# Band gap of crystals of space group P-4m2 that contain oxygen: search for a target value

Among 10 crystals of space group P-4m2 that contain oxygen, one with a band gap of 3.398 eV, to within 0.100 eV, is sought. Each candidate is calculated in turn with PBEsol in VASP 6.6.1.

The table lists the mean nearest-neighbour distance of each candidate from earlier calculations.

```
candidate      mean nearest-neighbour distance (Å)
ZrSnO4                                       2.047
Zr3WO8                                       2.095
SiSn3O8                                      1.787
Li4Ti2SiGeO10                                1.776
ZrTiSi2O8                                    1.668
HfTiO4                                       1.977
Y2Mn2S3O3                                    2.173
TaAsO4                                       2.027
Zr2GeSnO8                                    2.001
Zr2HfTaO8                                    2.066
```

For crystals of space group P-4m2 that contain oxygen, earlier results link the mean nearest-neighbour distance to the band gap: where the mean nearest-neighbour distance is larger, the band gap is mostly smaller. The choice of candidates follows this.

SiSn3O8 comes first and gives a band gap of 2.079 eV. This is too low, so a crystal with a smaller mean nearest-neighbour distance is next: ZrTiSi2O8, at 1.668 Å. It gives 4.121 eV. With the value too high, the next candidate is Li4Ti2SiGeO10, with a larger mean nearest-neighbour distance (1.776 Å). It yields 3.460 eV. This is the crystal that was looked for, and the search ends.